Using the unnamed code with RPBE, the bulk modulus is calculated for one of 8 crystals of three elements after another, until one comes within 3.00 GPa of 114.95 GPa. Here are the candidates together with their mean nearest-neighbour distance, as found in earlier calculations.

```
candidate	structure	mean nearest-neighbour distance (Å)
ZrTiH2	Pmmm	1.94
Al2NiRu	P4/mmm	2.58
Mg3GaP	Pm-3m	2.67
CdHg2Se3	P3m1	2.74
CdHg2Te3	P3m1	2.92
Mg3GaC	Pm-3m	2.41
Mg3GaN	Pm-3m	2.35
CdHg2S3	P3m1	2.62
```

Among crystals of three elements, a larger mean nearest-neighbour distance has mostly gone with a lower bulk modulus in earlier results. That is a useful guide for picking the next candidate.

Starting with CdHg2Se3, the calculation gives 36.98 GPa. That is too low, so the next candidate has a smaller mean nearest-neighbour distance: Mg3GaC, with 2.41 Å. It gives 59.68 GPa. Too low. Moving to a smaller mean nearest-neighbour distance, the next choice is ZrTiH2 (1.94 Å), which yields 112.89 GPa. The result falls within the tolerance, so this crystal is the answer and no more candidates need checking.